### Finding the pressure at which TiSn3Se6S2 (P3m1) reaches a target lattice parameter a

At which pressure does the lattice parameter a of TiSn3Se6S2 (P3m1) come to 3.686 Å, within 0.003 Å? This was determined from LDA calculations in SIESTA. Within this study, runs can be made at 0, 1.5, 3 and 4.5 GPa and at no other setting.

A first calculation at 0 GPa results in 3.726 Å.

At this stage the result was too high. It is known that pressure usually shortens the lattice parameters, so 3 GPa was chosen next, giving 3.687 Å. The result agrees with the target of 3.686 Å within the tolerance, so the search stopped here.